Which of 15 crystals that contain aluminium has an effective electron mass of 2.689 mₑ, to within 0.040 mₑ? The effective electron mass is calculated for one candidate at a time, with r2SCAN in the unnamed code. The table below lists the minimum direct gap of every candidate, taken from earlier calculations.

| candidate | structure | minimum direct gap (eV) |
|---|---|---|
| Y2ScAlN4 | R3m | 1.6 |
| Al3Ga2InSb6 | Pm | 0.9 |
| YScAl2O6 | I-42m | 3.5 |
| Al3Ga3AsP5 | P3m1 | 1.8 |
| Na2Al2SeS3 | C2 | 4.1 |
| LuScAlBiO6 | R3 | 3.0 |
| Al2GaInN4 | P-4m2 | 2.2 |
| Al4HgAs4Se | R3m | 1.5 |
| AlGa2Sb3 | I-4m2 | 0.8 |
| YSc2Al2N5 | R-3m | 1.8 |
| Al7Sb2As2P3 | R3m | 1.0 |
| ScAl3O6 | R3 | 5.9 |
| AlGa2In3As6 | P3m1 | 0.4 |
| Al5Sb2P3 | R3m | 0.9 |
| Al3AgAs2Se2 | P-4m2 | 1.7 |

For crystals that contain aluminium, previous calculations suggest that the minimum direct gap and the effective electron mass tend to rise together. We choose the next candidate on that basis.

First, Al3Ga2InSb6 is calculated, giving an effective electron mass of 0.075 mₑ.

This is too low, so the next candidate should have a larger minimum direct gap: ScAl3O6, with 5.9 eV. It gives 2.664 mₑ.

As this falls within the tolerance, the search ends with this crystal, after two runs in total.